# Searching among crystals that contain boron for a prescribed volume per atom

Among 11 crystals that contain boron, we look for one whose volume per atom comes to 15.7 Å³ within 0.3 Å³, calculating the volume per atom with PBE+U in VASP for one candidate after another.

The candidates are listed below together with their mean atomic mass, which is known already.

```
candidate	structure	mean atomic mass (u)
LiVBO4	Pnma	19
EuErPd8B2	P6/mmm	99
Li3CrB2O6	P2_1/c	16
VFeBO4	Pnma	26
CaMnB3O7	Cmme	20
Ba2NiB6O12	R-3	28
EuRh4B	P6/mmm	96
Gd5Fe2B6	R-3m	74
Na2V2B2O7	P-31c	22
Eu2Fe17B3	R-3m	58
HoFe3B4O12	R32	28
```

Among crystals that contain boron, a higher mean atomic mass has mostly gone together with a larger volume per atom in earlier results. The search makes use of this tendency. A first calculation, for Na2V2B2O7, gives 13.5 Å³. The value is below the target, and the next candidate is therefore Ba2NiB6O12, whose mean atomic mass of 28 u is higher. Its result is 11.8 Å³. The result for Ba2NiB6O12 departs from the target, against the rule of thumb, which makes clear that the mean atomic mass is not all that counts. The search proceeds nonetheless. As the last result is too low, we move to Gd5Fe2B6, whose mean atomic mass is higher at 74 u, and obtain 15.5 Å³. This is the crystal that was sought, and the search ends here.